This record follows a search through 12 crystals of space group P-3m1 that contain tin for a product of resistivity and mean free path of 25.966 ×10⁻¹⁶ Ω m², within 0.700 ×10⁻¹⁶ Ω m². Each candidate is calculated in turn with PBEsol, using VASP 6.6.1. We already have the volume per atom of every candidate from earlier calculations. These values are:

| candidate | volume per atom (Å³) |
|---|---|
| NiCuSn2 | 17.46 |
| NiAuSn2 | 19.22 |
| Y3Mg2Sn | 25.75 |
| SrSi2Sn2 | 25.98 |
| CaGe2Sn2 | 25.42 |
| AuRhSn2 | 20.30 |
| LaGe2Sn2 | 25.89 |
| AgSn3 | 23.92 |
| NiAgSn2 | 19.31 |
| CuPdSn2 | 19.01 |
| AgAuSn2 | 22.53 |
| Ag2AuSn | 18.76 |

The choice is guided by what earlier results show for crystals of space group P-3m1 that contain tin: where the volume per atom is larger, the product of resistivity and mean free path is mostly larger as well.

The search begins with CaGe2Sn2, and the result is 22.574 ×10⁻¹⁶ Ω m².

Since the value falls short of the target, SrSi2Sn2 was taken next because of its larger volume per atom of 25.98 Å³. The result is 25.721 ×10⁻¹⁶ Ω m².

The search therefore ends with this crystal.